### Picking a crystal from films with (010) faces by its ionisation energy

Target: an ionisation energy of 5.8 eV, with a tolerance of 0.1 eV. Candidates: 12 films with (010) faces. Each is calculated in turn with PBE in SIESTA.

The table below lists the band gap for each candidate, taken from earlier calculations.

```
candidate        crystal structure             film  band gap (eV)
Sn2Pb3S5(010)                 C2/m            4.2 Å            1.6
Na2Au2TeSe(010)               Amm2            7.0 Å            1.6
ZnCdO2(010)                 Pmc2_1           12.1 Å            0.6
Si2Ge3Sn(010)                 Imm2  6.1 Å, H-capped            1.0
Pb3TeSeS(010)                 Imm2            9.5 Å            0.9
Pt3Te4Se2(010)                  Cm            4.0 Å            0.8
AlGa5As6(010)                   Cm           12.2 Å            1.1
Ba2CuO3(010)                  Immm            8.2 Å            0.5
ZrSiN2O(010)                    Cc            8.6 Å            2.5
Sc3InN4(010)                  C2/m            8.1 Å            0.4
CaH2(010)                     Pnma            3.5 Å            3.7
GaIn4Sb5(010)                   Cm            4.6 Å            1.1
```

Among films with (010) faces, a larger band gap has mostly gone with a higher ionisation energy in earlier results, and this guides which candidate we try. We start with AlGa5As6(010). Its ionisation energy comes out as 4.9 eV. The result is below the target, which points to a crystal with a larger band gap. For ZrSiN2O(010), with a band gap of 2.5 eV, the value obtained is 5.8 eV. The value is within the tolerance, so the search ends with this crystal after two runs.